The question was at which strain along [0001] under uniaxial stress the density of Sc2AlBiO6 (R3) reached 5.85 g/cm³, within 0.01 g/cm³. I answered it with calculations using WC in SIESTA 5.4.2. I was limited to runs at -2, -1, 0, +1 and +2 %, so no intermediate settings were tried.

I started at 0 %, which gave 5.88 g/cm³.

Since stretching a crystal usually lowers its density and the current value was too high, the next run went to +1 %. That run gave 5.85 g/cm³.

With that run inside the tolerance, the search was complete after two runs.